The search concerns 11 crystals that contain silicon, of which one with an effective hole mass of 1.6 mₑ (within 0.1 mₑ) is wanted. Each effective hole mass is calculated separately with r2SCAN+D3(BJ) in VASP 6.6.1.

For each candidate, the minimum direct gap from earlier calculations is shown in the table.

```
candidate	structure	minimum direct gap (eV)
SiP2	Pbam	1.3
SiSe2	Ibam	2.3
SiSn3Se4S4	P-3m1	1.0
SiGe11	P3m1	0.6
SiGe3C4	P-43m	2.0
Si3GeO8	I-42m	5.0
SiS2	Ibam	3.5
Si2H2O3	R-3	7.0
SiP	Cmc2_1	1.5
ZnSiN2	P3m1	1.2
Si3SnC4	Pmm2	1.6
```

It is known from earlier results for crystals that contain silicon that the effective hole mass is mostly larger when the minimum direct gap is larger. The search is directed accordingly.

As the first candidate, Si3SnC4 is calculated, and its effective hole mass comes out as 0.6 mₑ. The result falls short of the target, and a candidate with a larger minimum direct gap is therefore chosen, namely SiS2 (3.5 eV). It yields 1.6 mₑ. The target is met by this crystal, so no further candidates are examined.